Determination of the thickness of a film with (11-20) faces at which HfNbCN (R3m) attains a specified surface energy

The aim is to find the thickness of a film with (11-20) faces at which HfNbCN (R3m) has a surface energy of 3.092 J/m², to within 0.006 J/m². Calculations were performed with PET-OMAD-S using UPET. The search is restricted to the computed settings, namely 4.8, 6.4, 8 and 9.6 Å.

Starting at 8 Å, the value obtained is 3.073 J/m². The value is lower than required. A second run, at 4.8 Å, is needed to see which way it changes, and it gives 3.156 J/m². With the target enclosed by the runs at 4.8 Å and 8 Å, the next calculation is at 6.4 Å, which gives 3.090 J/m². As the result falls within the tolerance, the search is complete.